# Share of Rh replaced by Ru as a control on the lattice parameter a of ScRh (CsCl type)

At which share of Rh replaced by Ru would the lattice parameter a of ScRh (CsCl type) come to 3.171 Å, within 0.001 Å? We answered this with PBEsol runs in Quantum ESPRESSO 7.5. The available runs covered 0, 33.3, 66.7 and 100 % and no other settings.

The first run, at 0 %, gave 3.186 Å. With the first run at one end of the range and its value too high, the remaining settings all lay on one side. We ran 33.3 % next and obtained 3.176 Å. Moving further in the same direction, we ran at 100 % and obtained 3.167 Å. A linear estimate from the last two runs put the target near 70 %, so we ran at 66.7 %, the closest setting available. It gave 3.171 Å. That result lay close enough to the target of 3.171 Å, so no further runs were made.